Using SevenNet-l3i5 in SevenNet, we look for the pressure at which the lattice parameter a of Al3Ga3AsP5 (P1) comes to 5.5310 Å, with a tolerance of 0.0020 Å. For this question, the available settings are 0, 0.5, 1, 1.5 and 2 GPa, and we cannot compute any values in between.

The search starts at 0 GPa, where the result is 5.5420 Å. So far the result is too high. We know that pressure usually shortens the lattice parameters. This points to 1 GPa, which yields 5.5188 Å.

Drawing a straight line through the last two results, we place the target at about 0.47 GPa. At 0.5 GPa, the nearest setting we can use, the result is 5.5302 Å. This meets the target of 5.5310 Å within the tolerance, and the search finishes after three runs.